**Matching a required formation energy within a set of crystals of space group Cmmm**

Among 13 crystals of space group Cmmm, I look for a formation energy of -2.5568 eV/atom within 0.1000 eV/atom. Each candidate is calculated in turn with PBE in VASP 6.6.1. The mean nearest-neighbour distance of each candidate is known from earlier calculations and is listed in the table below.

```
candidate	mean nearest-neighbour distance (Å)
La2ScTaO7	2.15
AgMo3	2.72
MgHgF4	2.07
Zr2InCdNi	2.69
Ta2MoO8	1.93
BaZr2PbO6	2.25
NbMoSe4	2.54
Hf3O8	2.06
Sr4RuMoO8	2.13
SiTeO4	1.88
Zr2SiGeO8	1.89
Al4NiCuIr2	2.55
Fe2CoPd	2.61
```

For crystals of space group Cmmm, earlier results indicate that the formation energy is mostly higher where the mean nearest-neighbour distance is larger. This guides my choice. I start with AgMo3, whose formation energy comes out as 0.2440 eV/atom. The result exceeds the target. I therefore choose Hf3O8, whose mean nearest-neighbour distance is smaller at 2.06 Å, and obtain -2.4160 eV/atom. The value lies above the target, so I select Ta2MoO8, with a smaller mean nearest-neighbour distance of 1.93 Å. I find -2.5025 eV/atom. I therefore take this crystal as the one I was looking for, since its result meets the target within the tolerance. In total I made three runs.